Screening crystals with the fluorite structure for a target transverse speed of sound

Among 12 crystals with the fluorite structure, we seek one with a transverse speed of sound of 1.8 km/s ± 0.1 km/s, computing candidates in turn with PET-MAD-S 1.6 using UPET 0.3.1.

From earlier calculations, the candidates have the following volumes per atom:

| candidate | volume per atom (Å³) |
|---|---|
| SbO2 | 12.2 |
| NiSi2 | 12.9 |
| BaBr2 | 38.4 |
| CoSi2 | 12.5 |
| PbF2 | 17.4 |
| SnH2 | 12.7 |
| BaCl2 | 32.9 |
| BaF2 | 19.8 |
| PtPb2 | 25.8 |
| BaI2 | 47.6 |
| YH2 | 11.8 |
| LiGa2 | 16.9 |

Earlier results show that crystals with the fluorite structure with a larger volume per atom mostly have a lower transverse speed of sound. The selection follows this trend.

PtPb2 is tried first, with a transverse speed of sound of 1.3 km/s.

The value is too low. PbF2, with a smaller volume per atom (17.4 Å³), gives 1.8 km/s.

The search stops here: this is the crystal sought.